Finding a crystal with a specified elastic constant C11 among crystals that contain indium

The goal is a crystal with an elastic constant C11 of 64.24 GPa, within 10.00 GPa. The candidates are 11 crystals that contain indium. We compute them one after another with MACE-MPA-0 in MACE 0.3.16. Known values of the formation energy, from earlier calculations, are listed for each candidate in the table.

```
candidate	structure	formation energy (eV/atom)
Li4ZnIn2Co	R3m	-0.150
ScInN2	P4/mmm	-0.803
YGaInN3	P3m1	-0.425
InAuO2	R-3m	-1.113
LuGaIn2O6	P-6m2	-2.251
Al2In4PN5	P3m1	-0.286
V2InN	P6_3/mmc	-0.621
InBSb2	R3m	0.374
LiInPb2O6	P-31m	-1.257
Sc3InN4	Pm-3m	-1.386
AlInCu2S4	P-3m1	-0.529
```

Earlier results for crystals that contain indium show that a higher formation energy mostly goes with a lower elastic constant C11. This trend guides the choice of candidates.

We start with LuGaIn2O6, which gives 237.42 GPa.

This exceeds the target. The next candidate has a higher formation energy. We choose InAuO2, with −1.113 eV/atom, which yields 144.12 GPa.

A straight line through the last two results puts the target at a formation energy of about −0.139 eV/atom. Among the remaining candidates, Li4ZnIn2Co comes nearest, at −0.150 eV/atom. It gives 98.01 GPa.

The result is too high. We therefore pick a crystal with a higher formation energy: InBSb2, at 0.374 eV/atom. It gives 51.40 GPa.

The search ends without a match. The results so far and the search rule place the wanted crystal at a formation energy between −0.150 eV/atom and 0.374 eV/atom. No untried candidate has a formation energy in that range. The closest result was that of InBSb2, at 51.40 GPa.